Selecting from crystals of the NiAs type a crystal of given Fermi velocity

We seek, among 13 crystals of the NiAs type, a crystal with a Fermi velocity of 5.3 ×10⁵ m/s to within 0.2 ×10⁵ m/s. Each candidate is calculated in turn with PBE, using Elk. The candidates are listed below together with their mean atomic mass, which is known already.

\begin{tabular}{lr}
\hline
candidate & mean atomic mass (u) \\
\hline
LaBi & 173.94 \\
RhGe & 87.77 \\
CoAs & 66.93 \\
InP & 72.90 \\
FeSe & 67.41 \\
ZrAs & 83.07 \\
PtSi & 111.58 \\
NiAs & 66.81 \\
MoN & 54.98 \\
InBi & 161.90 \\
NiS & 45.38 \\
VN & 32.47 \\
WN & 98.92 \\
\hline
\end{tabular}

The candidates are chosen with a rule drawn from earlier results for crystals of the NiAs type, in which those with a higher mean atomic mass have mostly shown a higher Fermi velocity.

The search starts with VN, and the result is 2.4 ×10⁵ m/s. Since the result falls short of the target, we turn to a higher mean atomic mass and take RhGe, with 87.77 u, which gives 7.5 ×10⁵ m/s. A straight line through the last two results puts the target at a mean atomic mass of about 63.92 u. Of the candidates left, NiAs comes nearest, with 66.81 u, and it gives 5.2 ×10⁵ m/s. With this value inside the tolerance, the crystal in question has been found.